**Going through crystals that contain oxygen to match a minimum direct gap**

We're looking through 10 crystals that contain oxygen for a minimum direct gap of 2.88 eV, with a tolerance of 0.20 eV. The minimum direct gap of each candidate is calculated with PBEsol+D3 in GPAW as we go. For the structures, we used ones already relaxed with PBE+D3(BJ), a separate method from the one used here. Here is the mean atomic mass of each candidate, which is already known:

```
candidate  structure  mean atomic mass (u)
Bi2Te2O       P4/nmm                 137.8
ZnI2O6            P3                  46.1
As5P3O12          P1                  33.0
MgSnO2            Pm                  43.8
InClO           Pmmn                  55.4
AlHO2         Pmn2_1                  15.0
AlHO2           Pnnm                  15.0
AlHO2           Pmmn                  15.0
ZnSnO2          P4mm                  54.0
GaAgH4O4        P2/m                  24.6
```

Earlier results for crystals that contain oxygen show that those with a higher mean atomic mass mostly have a smaller minimum direct gap, so we use that to choose.

1. First up is AlHO2 (Pmn2_1), at 5.78 eV.
2. The result exceeds the target, and the search turns to a higher mean atomic mass. The choice is InClO, at 55.4 u, which yields 2.57 eV.
3. A straight line through the last two results puts the target at a mean atomic mass of about 51.5 u. Of the candidates left, ZnSnO2 is nearest, at 54.0 u, and gives 1.75 eV.
4. That didn't go as expected. With ZnSnO2 we landed further from the target, so clearly the mean atomic mass isn't all that matters. To bring the value up, I go to a crystal with a lower mean atomic mass: As5P3O12 (33.0 u). It gives 3.07 eV.

So this is the crystal we were looking for.